For Al2Ga2AsP3 (Fmm2), we look for the strain along [010] under uniaxial stress at which the minimum direct gap comes to 1.37 eV, allowing 0.01 eV either way. We use PBE in the unnamed plane-wave code for each calculation. The available settings are -1, 0, +1 and +2 %, and runs can only be done at these values.

At 0 %, the first calculation gives 1.59 eV.

We are above the target, and one run is not enough to know the direction. So the next run is at +1 %, and it gives 1.48 eV.

The linear estimate from the last two runs is about +2.0 %. The closest setting we can use is +2 %, which gives 1.37 eV.

We have hit the target of 1.37 eV closely enough, so no more runs are needed. In total the search took three runs.

For an overview, the following table collects all the runs in the order they were carried out.

```
strain (%)  minimum direct gap (eV)
0                              1.59
1                              1.48
2                              1.37
```